## Adjusting biaxial strain in the (0001) plane to reach a chosen volume per atom in ScAuGe (P6_3mc)

I wanted to find the biaxial strain in the (0001) plane at which the volume per atom of ScAuGe (P6_3mc) reaches 17.591 Å³, within 0.040 Å³, using PBEsol calculations in Quantum ESPRESSO 7.5. I can only run calculations at the following settings: -4.5, -3, -1.5 and 0 %.

Starting point: −1.5 %, result 17.873 Å³. So far the result is too high. It is known that stretching a crystal usually gives it more volume. On that basis I continued with −3 %, which gave 17.581 Å³. The result lies within the tolerance of the target, so no further runs are needed.